Among 12 crystals of space group Cc, the one with a maximum zone-centre phonon frequency without LO shift of 280.1 cm⁻¹, within 20.0 cm⁻¹, was sought. The maximum zone-centre phonon frequency without LO shift was calculated for one candidate at a time at the PET-OMat-S level with UPET 0.3.1. The following table gives the known mean atomic mass for each candidate.

\begin{tabular}{lr}
\hline
candidate & mean atomic mass (u) \\
\hline
InCuSeS & 72.3 \\
Au2SnS3 & 101.5 \\
Ga2S3 & 47.1 \\
Mg2VAlO6 & 22.3 \\
NbSnBi & 140.2 \\
CdPbAsP & 106.4 \\
InAuSn3 & 133.6 \\
MgMnZnN3 & 31.1 \\
BeCd2Se3 & 78.5 \\
TiMoN2 & 43.0 \\
RuWN2 & 78.2 \\
BaPI & 98.4 \\
\hline
\end{tabular}

Candidates were selected with the help of earlier results for crystals of space group Cc, which show that a higher mean atomic mass mostly coincides with a lower maximum zone-centre phonon frequency without LO shift. For BeCd2Se3, the first candidate, the maximum zone-centre phonon frequency without LO shift was calculated as 451.3 cm⁻¹. The value being above the target, the next candidate was CdPbAsP, which has a higher mean atomic mass (106.4 u). It gave 271.8 cm⁻¹. This crystal matches the target of 280.1 cm⁻¹ within the tolerance and was accordingly taken as the result of the search.